The aim here is to find the biaxial strain in the (11-20) plane that gives WMo6C7 (P-6m2) a volume per atom of 10.19 Å³, within 0.02 Å³. All runs use MACE-MPA-0, in MACE 0.3.16. The available runs are limited to -1.6, -0.8, 0, +0.8 and +1.6 %.

At 0 %, the first run gives 10.27 Å³. So far the value is too high. It is known that stretching a crystal usually gives it more volume. The search therefore moves to -1.6 %, which gives 10.09 Å³. A straight line through the last two points crosses the target at about -0.71 %. The run at -0.8 %, the nearest setting, gives 10.18 Å³. This meets the target of 10.19 Å³ within the tolerance. The search is complete.